I looked for a crystal with a Debye temperature of 228.41 K, within 7.00 K, among 10 crystals that contain arsenic, working through them one at a time with PET-OMat-S in UPET.

The table below lists the mean atomic mass of each candidate, which was already known.

```
candidate,mean atomic mass (u)
AlInBAs3 (Cm),62.9
Al2AsP (Cm),40.0
Rh4SiAs (R-3m),85.8
K4CdAsP (R3m),53.5
Al6Sb3As2P (Cm),59.0
GaIn6SbAs6 (R3m),95.0
AlGa2AsP2 (P3m1),50.5
Al3CuAs2S2 (P-4m2),44.8
In4SbAs2P (Pmm2),95.2
Ga3In2As4P (I-4m2),76.9
```

Earlier results for crystals that contain arsenic show that those with a higher mean atomic mass mostly have a lower Debye temperature, and I used this to guide the choice.

1. To begin with I took Al3CuAs2S2, which gave 391.69 K.
2. That is too high, so next I took a crystal with a higher mean atomic mass: Rh4SiAs, whose mean atomic mass is 85.8 u. It gave 353.50 K.
3. Being too high, the result pointed to a crystal with a higher mean atomic mass. That was In4SbAs2P, at 95.2 u, with a result of 231.54 K.

That makes this crystal the one being looked for, and the search stops here.